We vary the biaxial strain in the (001) plane for CaF2 (fluorite). The goal is a volume per atom of 12.75 Å³, within 0.03 Å³. The calculations use PBEsol in GPAW. The runs are limited to -3, -2, -1 and 0 %.

At −2 %, the first run gives 12.93 Å³.

Our value is too high. It is known that stretching a crystal usually gives it more volume. This points to −3 % as the next setting. With −3 %, the value is 12.75 Å³.

The run at −3 % gives 12.75 Å³. That is close enough to 12.75 Å³. We needed two runs in total.